Search over biaxial strain in the (0001) plane for a target in-plane stress of Al4GaAs4P (R3m)

For Al4GaAs4P (R3m), the biaxial strain in the (0001) plane is sought at which the in-plane stress equals -2.091 GPa to within 0.300 GPa. The runs were made in tblite with GFN1-xTB. Calculations can be carried out only at the following settings: -2, -1, +1 and +2 %.

A first run was made at -1 %, giving -1.421 GPa.

The result so far is too high. Given that more stretching needs more tensile stress, the appropriate next setting is -2 %, and the value obtained with it is -2.949 GPa.

The target of -2.091 GPa lies between the results for -2 % and -1 %, which are neighbouring settings, but neither result is within the tolerance. The closest result, -1.421 GPa, is obtained with -1 %. A straight line between the two results reaches the target at about -1.4 %.